## Finding a target formation energy among crystals of space group Pmmm

This search covers 13 crystals of space group Pmmm. The target is a formation energy of -1.48 eV/atom, within 0.10 eV/atom. We run MACE-MPA-0 in MACE 0.3.16 for one candidate at a time. Earlier calculations give the mean nearest-neighbour distance of each candidate. The table lists them.

| candidate | mean nearest-neighbour distance (Å) |
|---|---|
| ZrTaSiGe | 2.6745 |
| MnNi2Mo | 2.5205 |
| ZrTiSi2 | 2.6810 |
| BaSrCeSnO6 | 2.2869 |
| Sc3GaN4 | 2.2056 |
| ScVB4 | 1.9507 |
| TiSnO4 | 2.0061 |
| Ti3TaSi2Ge2 | 2.6058 |
| MnFeCo5Pt | 2.4931 |
| BaSrHfNbO6 | 2.2401 |
| Fe3Co3Pt2 | 2.5952 |
| TaNb3P4 | 2.4618 |
| Pb8Se5S3 | 3.0542 |

Among crystals of space group Pmmm, the formation energy is mostly higher where the mean nearest-neighbour distance is larger. This is known from earlier results. We choose candidates with it in mind. The first candidate is TaNb3P4. The calculation gives -0.56 eV/atom. Too high. We move to a smaller mean nearest-neighbour distance and choose Sc3GaN4, whose mean nearest-neighbour distance is 2.2056 Å. The result is -1.44 eV/atom. For Sc3GaN4 we get -1.44 eV/atom. This is close enough to -1.48 eV/atom, so we stop here.